## Finding the pressure at which NbPtS4 (P2/m) has a given density

We want the density of NbPtS4 (P2/m) to be 6.211 g/cm³, within 0.010 g/cm³. The question is which pressure gives this. Calculations with PBE+D3(BJ) in VASP answer it. The allowed settings are 0, 0.5, 1 and 2 GPa. We cannot run a calculation at any other setting.

At 0 GPa, the first calculation gives 6.133 g/cm³. The value so far is too low. We know that pressure raises the density. So the next setting is 1 GPa, on the side this points to. It gives 6.280 g/cm³. By a linear estimate, the target is reached at about 0.53 GPa. We take 0.5 GPa, the nearest setting. The run gives 6.210 g/cm³. This value is close enough to the target of 6.211 g/cm³. The search stops here.